At which pressure does the density of ZrTi9Ge6 (Amm2) reach 6.19 g/cm³, within 0.02 g/cm³? I ran r2SCAN calculations in VASP to find out. Calculations were possible at 0, 3, 6 and 9 GPa, and at no other settings.

At 0 GPa the result is 6.06 g/cm³. The value so far is too low. Since pressure raises the density, the next run goes to 6 GPa, which gives 6.31 g/cm³. The last two runs, joined by a straight line, hit the target at roughly 3.1 GPa. 3 GPa is the nearest setting I can use, and it gives 6.19 g/cm³. Close enough to the target of 6.19 g/cm³. Done after three runs.